# The shear strain between [100] and [001] required for a chosen mean nearest-neighbour distance in LaPd2Ge2 (I4/mmm)

At which shear strain between [100] and [001] does the mean nearest-neighbour distance of LaPd2Ge2 (I4/mmm) come to 2.6845 Å, to within 0.0020 Å? We answer this question with SevenNet-0 calculations in SevenNet. Only the settings 0, +2.25, +4.5 and +6.75 % may be used for runs. Intermediate values are not accessible.

A first calculation at 0 % gives a value of 2.7098 Å. The first run was made at the extreme setting, and the value obtained is too high. Only settings on one side remain, so +4.5 % is taken next. It gives 2.6853 Å. This lies within the tolerance of the target, and the search ends here after two runs.